Calculations with SevenNet-0 in SevenNet 0.13.0 determine the biaxial strain in the (100) plane at which the volume per atom of HfTiO4 (I-4m2) comes to 12.53 Å³, within 0.02 Å³. Runs are available only at -3, -2, -1 and 0 %.

The run at 0 % comes first and gives 13.01 Å³. It is known that stretching a crystal usually gives it more volume. The value so far being too high, -2 % was chosen next and gave 12.69 Å³. By a straight line through the two latest values, the target lies at about -3.0 %. At -3 %, the nearest setting, the result is 12.53 Å³. This meets the target of 12.53 Å³ within the tolerance, and the search stops after three runs.